The question is which of 15 crystals of space group Pmm2 has a Debye temperature of 485.57 K, to within 20.00 K. To answer it, we calculate the Debye temperature candidate by candidate, using MACE-MPA-0+D3(BJ) in MACE 0.3.16.

Here is the volume per atom for each candidate, as found in earlier calculations:

```json
[
  {"candidate": "TaNb3N4", "volume per atom (Å³)": 10.76},
  {"candidate": "Al2In2Bi3P", "volume per atom (Å³)": 31.11},
  {"candidate": "Hg8Te6SeS", "volume per atom (Å³)": 33.36},
  {"candidate": "KLaHf2O6", "volume per atom (Å³)": 13.87},
  {"candidate": "Cd4Hg4Te6SeS", "volume per atom (Å³)": 33.11},
  {"candidate": "BaSrZrTiO6", "volume per atom (Å³)": 13.80},
  {"candidate": "KLaZr2O6", "volume per atom (Å³)": 14.47},
  {"candidate": "Zn2Cd2GePbO8", "volume per atom (Å³)": 12.88},
  {"candidate": "Al2In2Sb3P", "volume per atom (Å³)": 29.02},
  {"candidate": "Al2Ga4Sb3P3", "volume per atom (Å³)": 24.03},
  {"candidate": "BaZr2PbO6", "volume per atom (Å³)": 15.07},
  {"candidate": "AlGaIn2Sb3As", "volume per atom (Å³)": 29.92},
  {"candidate": "Al3In3Sb5As", "volume per atom (Å³)": 30.53},
  {"candidate": "ZrHfSeO3", "volume per atom (Å³)": 16.06},
  {"candidate": "SrSn2PbO6", "volume per atom (Å³)": 13.80}
]
```

For crystals of space group Pmm2, a larger volume per atom mostly goes with a lower Debye temperature, as earlier results show. That helps us decide which candidate to try.

First we calculate Al2In2Sb3P and get a Debye temperature of 230.38 K. We are below the target, which points to a smaller volume per atom. The next candidate is KLaZr2O6, with a volume per atom of 14.47 Å³, and it gives 494.35 K. This is the one we were after, with the target of 485.57 K met, and the search ends after two runs.